**Among crystals that contain cadmium, one crystal with the wanted minimum direct gap**

One at a time, 14 crystals that contain cadmium are examined with revPBE in FLEUR to find a crystal whose minimum direct gap comes to 1.2 eV, within 0.1 eV. Before these calculations, the structures were relaxed with a different method, PBE.

The candidates are listed below together with their mean atomic mass, which is known beforehand.

| candidate | mean atomic mass (u) |
|---|---|
| Mg6ZnCdO8 (C2/m) | 28.2 |
| Cd2TeSe (P-4m2) | 107.8 |
| MgCd2O3 (P-3m1) | 49.5 |
| Al2CdTe4 (spinel) | 96.7 |
| ZnCdSeS (P3m1) | 72.2 |
| Al2CdSe4 (spinel) | 68.9 |
| Tl2CdGeTe4 (I-42m) | 138.0 |
| Mg6ZnCdO8 (P4/mmm) | 28.2 |
| CdSe (wurtzite) | 95.7 |
| CdZnS2 (P3m1) | 60.5 |
| Zn2CdHgS4 (P3m1) | 71.5 |
| CdHg2Te3 (C2) | 149.4 |
| ZnCdTe2 (R3m) | 108.2 |
| Cd2TeSe (P3m1) | 107.8 |

For crystals that contain cadmium, earlier work suggests a general tendency: where the mean atomic mass is higher, the minimum direct gap is mostly smaller. The search makes use of this.

The first calculation, for Al2CdTe4, yields 0.8 eV.

Too low, then. Moving to a lower mean atomic mass leads to ZnCdSeS (72.2 u), for which the calculation returns 1.2 eV.

This crystal is therefore the one sought, and the search ends here.